# Finding the pressure that gives Al3GaSb4 (P-4m2) a target lattice parameter c

The target is a lattice parameter c of 12.194 Å for Al3GaSb4 (P-4m2), within 0.020 Å. We calculate with PET-MAD-S 1.6 in UPET to locate the pressure that gives it. Runs are available at 0, 2, 4 and 8 GPa and at no other setting.

The search begins at 0 GPa, which gives 12.344 Å. The value so far is too high. Since pressure usually shortens the lattice parameters, the search moves to 4 GPa, which gives 12.066 Å.

Drawing a straight line through the last two results places the target near 2.2 GPa. We take 2 GPa, the nearest setting we can use, and obtain 12.194 Å. The result lies within the tolerance, which ends the search after three runs.